Biaxial strain in the (010) plane needed for a chosen volume per atom in Mn5FeSn2 (Amm2)

This search uses PET-OMat-S in UPET to find out at which biaxial strain in the (010) plane the volume per atom of Mn5FeSn2 (Amm2) comes to 14.0 Å³, within 0.1 Å³. The available settings are limited to -2.4, -1.2, 0, +1.2 and +2.4 %.

The search opens with a run at −2.4 %. The result is 13.5 Å³. The value so far is too low. Since stretching a crystal usually gives it more volume, the next run uses 0 %, which gives 13.9 Å³. This is close enough to 14.0 Å³, and the search ends.